The aim was to find the pressure that brings the band gap of H2SeC4N (P2_1/c) to 2.878 eV, within 0.007 eV. The calculations used r2SCAN+D3(BJ)-ATM in the unnamed code. Calculations are available only at 0, 0.5, 1 and 1.5 GPa.

At 0 GPa, the first calculation gave 2.965 eV. Starting at the limit of the range, the first run gave too high a value. The remaining settings all lie on one side of it. Of these, 0.5 GPa comes next. Its run gives 2.918 eV. From the last two runs, a linear estimate puts the target at about 0.93 GPa. The run at the nearest setting, 1 GPa, yielded 2.873 eV. This meets the tolerance. In total, the search required three runs.